**Determination of the biaxial strain in the (001) plane that yields a prescribed in-plane stress in ZrHfN2 (P4mm)**

Calculations with PBEsol in VASP are used to find the biaxial strain in the (001) plane for which ZrHfN2 (P4mm) attains an in-plane stress of −7.6 GPa, to within 1.0 GPa. The settings considered here are restricted to -2, -1, +1 and +2 %.

Starting at −2 %, the calculation gives −16.1 GPa. It is known that more stretching needs more tensile stress. With the current value too low, the calculation was therefore repeated at +1 %, which yielded 6.2 GPa.

A straight line through the last two runs reaches the target at about −0.9 %. The nearest available setting, −1 %, gives −7.5 GPa. The target is thus reached within the tolerance, and the search was completed after three runs.